**Selection by density among crystals of space group P6/mmm**

Among 11 crystals of space group P6/mmm, a crystal with a density of 3.37 g/cm³ is sought, within a tolerance of 0.20 g/cm³. Each candidate is calculated in turn, with PBEsol in VASP.

For all candidates, the mean atomic mass is available in advance. The values are as follows.

```
candidate  mean atomic mass (u)
Cu2Te                        85
LaNi2Cu3                     74
TiSi2                        35
YbGe2                       106
ScSi2                        34
YN2                          39
FeB2                         26
Cr                           52
BaSn5                       122
NbH2                         32
Be5Ge                        20
```

In earlier work on crystals of space group P6/mmm, crystals with a higher mean atomic mass have mostly shown a higher density. The next candidate is chosen with this in mind. For BaSn5, the first candidate, the calculation gave 6.94 g/cm³. Too high. Following the rule of thumb, Cr was chosen next for its lower mean atomic mass of 52 u, and it gave 7.57 g/cm³. For Cr, the result moved in the wrong direction. This shows that the mean atomic mass is not all that matters. The search continues with the remaining candidates. As the value is too high, the search moved to a lower mean atomic mass, choosing Be5Ge (20 u). The calculation gave 3.22 g/cm³. The result matches the target of 3.37 g/cm³, so this is the crystal that was looked for. The search took three runs.